For MoSi2C3 (Imm2), the mean nearest-neighbour distance depends on the thickness of a film with (010) faces. We look for the setting that gives 1.877 Å, within 0.003 Å, using PET-OMat-S in UPET 0.3.1. Only a fixed set of settings can be run: 4.8, 9.7, 14.5 and 19.3 Å.

We start at 14.5 Å. The result is 1.867 Å. Too low. Since one run gives no direction, the next run is at 9.7 Å, and it yields 1.845 Å. We moved in the wrong direction. So the next run goes to the other side, to 19.3 Å, which gives 1.877 Å. This is within the tolerance of the target, so the search ends after three runs.